### Progress on finding the share of Mo replaced by Ta that gives WMo3 (Cmmm) the wanted lattice parameter b

At what share of Mo replaced by Ta does the lattice parameter b of WMo3 (Cmmm) come to 4.464 Å, within 0.001 Å? To answer this, we ran calculations with EAM in LAMMPS 22 Jul 2025 at a sequence of settings. The set of settings we were able to run comprises 0, 3.7, 8.33 and 16.67 % and nothing else.

The first run, at 8.33 %, gave 4.474 Å. That was higher than wanted, but one run could not show which way to go, so we probed at 3.7 % as well and found 4.468 Å. A straight line through the last two runs reaches the target at about 0.6 %. The nearest available setting is 0 %, and the run there gave 4.464 Å. Since this is within the tolerance, the search was complete.